The task: find the biaxial strain in the (001) plane at which NaZnAs (P4/nmm) has a density of 4.58 g/cm³, give or take 0.01 g/cm³. Calculations with PBEsol, run in VASP, will answer it. In this tutorial, the only settings we can run are -2.25, -1.5, -0.75 and 0 %.

To begin, a run at -2.25 % yields 4.67 g/cm³.

So far the value is too high. Since stretching a crystal usually lowers its density, the next setting should lie on the side this points to, so we try -1.5 %. It gives 4.62 g/cm³.

From the last two runs, a linear estimate puts the target at roughly -0.90 %. We take -0.75 %, the nearest available setting, and obtain 4.58 g/cm³.

That is within the tolerance of the target, so the search is finished.